**Screening crystals that contain caesium by minimum direct gap**

Calculations with r2SCAN in VASP are used to find which of 10 crystals that contain caesium reaches a minimum direct gap of 2.579 eV, within 0.100 eV. We go through the candidates one by one. Before these calculations, each structure had been relaxed with PBEsol.

The table below gives the mean atomic mass of each candidate, which is known in advance.

```json
[
  {"candidate": "CsLaS2 (R-3m)", "mean atomic mass (u)": 83.98},
  {"candidate": "Cs3TaO8 (I-42m)", "mean atomic mass (u)": 58.97},
  {"candidate": "Cs2Pt3Se2S2 (Fmm2)", "mean atomic mass (u)": 119.24},
  {"candidate": "Cs2BaSnI6 (P4/m)", "mean atomic mass (u)": 128.33},
  {"candidate": "CsKPb2I6 (P4/mmm)", "mean atomic mass (u)": 134.78},
  {"candidate": "Cs2Sn2BrCl5 (Cmmm)", "mean atomic mass (u)": 76.04},
  {"candidate": "Cs2GeCl6 (Fm-3m)", "mean atomic mass (u)": 61.24},
  {"candidate": "CsPbCl3 (R3m)", "mean atomic mass (u)": 89.29},
  {"candidate": "Cs2Ca2BrCl5 (Cmmm)", "mean atomic mass (u)": 60.31},
  {"candidate": "Cs2PbO3 (Cmcm)", "mean atomic mass (u)": 86.84}
]
```

Among crystals that contain caesium, a higher mean atomic mass has mostly gone with a smaller minimum direct gap in earlier results. This helps us decide which candidate to try.

We begin with Cs2Pt3Se2S2. Its minimum direct gap comes out as 1.758 eV. We are below the target, so the next crystal should have a lower mean atomic mass. CsPbCl3 fits, with 89.29 u, and gives 2.331 eV. A linear estimate from the last two results points to a mean atomic mass of about 76.33 u. Among the remaining crystals, Cs2Sn2BrCl5 is closest at 76.04 u, and it yields 0.706 eV. This is a setback. Cs2Sn2BrCl5 lands further from the target, contrary to the rule of thumb, which shows that the mean atomic mass is not the only factor. We keep searching. We are below the target, so the next crystal should have a lower mean atomic mass. Cs3TaO8 fits, with 58.97 u, and gives 4.053 eV. Drawing a straight line through the last two results, we expect the target near a mean atomic mass of 66.49 u. The closest remaining candidate is Cs2GeCl6 at 61.24 u, and it gives 2.580 eV. The result lies within the tolerance, so we have found the crystal we wanted after five runs.